**Worked example: the biaxial strain in the (0001) plane at which SrGaGeH (P3m1) reaches a given phonon-limited hole mobility at 300 K**

Worked exercise: using PBEsol in Quantum ESPRESSO, determine the biaxial strain in the (0001) plane for which the phonon-limited hole mobility at 300 K of SrGaGeH (P3m1) equals 464.3 cm²/(V s) to within 6.0 cm²/(V s). For the mobility, the bands were fitted to HSE06 in VASP, and the electron–phonon couplings come from a GGA in Quantum ESPRESSO. The calculations can be carried out only at the following settings: 0, +1, +2 and +3 %.

Starting at 0 %, the result is 357.7 cm²/(V s). With the first run made at a limit of the range and its value too low, settings on only one side are left for consideration. +1 % is selected next. The result is 378.6 cm²/(V s). The direction was correct but the distance too small, so +3 % comes next, giving 468.3 cm²/(V s). The value is now close enough to 464.3 cm²/(V s), and no further runs are needed.